We want the minimum direct gap of GeO2 (rutile) to be 3.611 eV, within 0.005 eV. The question is which strain along [100] under uniaxial stress gives this. Calculations with mBJ in VASP 6.6.1 answer it. Structure relaxation was done earlier, with PBEsol. A calculation is possible at -2, -1, 0, +1 and +2 %, but at no other setting.

The first setting is 0 %. The value there is 3.530 eV. Too low. With one point we cannot tell which way to move. So we try +2 %. The result is 3.505 eV. The direction was wrong. A run on the other side, at −1 %, gives 3.562 eV. Right direction, not far enough. Next is −2 %, which gives 3.613 eV. The result lies within the tolerance. We are done after four runs.